Problem: at which pressure does the volume per atom of Mg2Sn (Fm-3m) reach 15.35 Å³, within 0.40 Å³? Calculations with PBEsol in the unnamed plane-wave code answer this. The set of settings for which results can be obtained is limited to -2, -1, 0, 1.8, 4.2, 9, 30, 45 and 60 GPa.

A first calculation at 0 GPa returns 25.58 Å³. The current result is too high. It is known that pressure lowers the volume per atom. The search therefore moves to 4.2 GPa, which yields 23.59 Å³. The linear estimate from the last two runs is about 21.6 GPa. The next run is at the nearest setting, 30 GPa, and gives 18.20 Å³. From the last two runs, a straight line puts the target near 43.6 GPa. Taking the closest setting, 45 GPa, gives 16.68 Å³. A straight line through the last two runs reaches the target at about 58.1 GPa. The nearest available setting is 60 GPa, which gives 15.57 Å³. The result lies within the tolerance, and the search stops here, after five runs.